Calculations with PBE+D3(BJ) in Quantum ESPRESSO determine the number of layers at which the ionisation energy of GaS (P6_3/mmc) comes to 6.27 eV, within 0.03 eV. The accessible settings are limited to 1, 2, 3 and 4 layers.

A first run at 2 layers yields 5.96 eV.

Since the result is too low and the direction is not yet known, a second run at 1 layer follows, giving 6.27 eV.

The result is within the tolerance, so the search stops here, after two runs.